The runs below seek the biaxial strain in the (111) plane at which CaF2 (fluorite) has a minimum direct gap of 11.255 eV, within 0.003 eV. All of them were carried out with G0W0@PBE in VASP 6.6.1. The calculations start from crystal structures that had previously been relaxed with LDA. Calculations in this data set can be run only at -1, -0.5, 0, +0.5 and +1 %, and no intermediate settings are available.

Starting at -1 %, the value obtained is 11.282 eV.

The search began at one end of the settings, where the result turned out too high. Only one direction was left open after that, and the following run, at -0.5 %, gave 11.265 eV.

Drawing a straight line through the two most recent results puts the target at about -0.21 %. The closest setting that can be used is 0 %, which gives 11.249 eV.

Although the target of 11.255 eV lies between the results of -0.5 % and 0 %, which are neighbours among the available settings, neither result is within the tolerance, so no setting was found. Of the two, 0 % is closer, at 11.249 eV, and a straight line through both results reaches the target near -0.19 %.

Each run mentioned in this section appears in the table below, arranged in the order of execution.

```
strain (%)  minimum direct gap (eV)
-1                           11.282
-0.5                         11.265
0                            11.249
```